A mean nearest-neighbour distance of 2.13 Å, within 0.03 Å, is the target for a search among 15 crystals of three elements. The calculations use revPBE in the unnamed plane-wave code, one candidate after another. For each candidate, the mean atomic mass is already available:

| candidate | mean atomic mass (u) |
|---|---|
| TiInO3 (cubic perovskite) | 42 |
| AlBiO3 (cubic perovskite) | 57 |
| CaBe3O4 (P-62c) | 16 |
| SrZrO3 (I4/mcm) | 45 |
| TiGaO3 (cubic perovskite) | 33 |
| Lu2Co3Si5 (Ibam) | 67 |
| Si2Ge3Sn (Imm2) | 65 |
| FeNiB2 (Pmn2_1) | 34 |
| WMoS6 (P4/mmm) | 59 |
| In2AsP (P-4m2) | 84 |
| NbCrMo (P3m1) | 80 |
| NbAl2Ir (I-4m2) | 85 |
| Zr4Co7Ge6 (Im-3m) | 71 |
| GaAlP2 (P3m1) | 40 |
| NbAl2Pt (I-4m2) | 85 |

Earlier results for crystals of three elements show that those with a higher mean atomic mass mostly have a larger mean nearest-neighbour distance. This guides the choice among the candidates.

The calculation for In2AsP comes first and yields 2.64 Å.

The value is too high. With a lower mean atomic mass of 45 u, SrZrO3 is next and gives 2.22 Å.

To lower the result, a crystal with a lower mean atomic mass is taken: GaAlP2 (40 u). Its result is 2.40 Å.

For GaAlP2, the result moved the wrong way. The mean atomic mass is therefore not the only guide. Since the value lies above the target, TiGaO3 is chosen next for its lower mean atomic mass of 33 u. It yields 2.11 Å.

The result lies within the tolerance, so this crystal is the one sought. The search took four runs.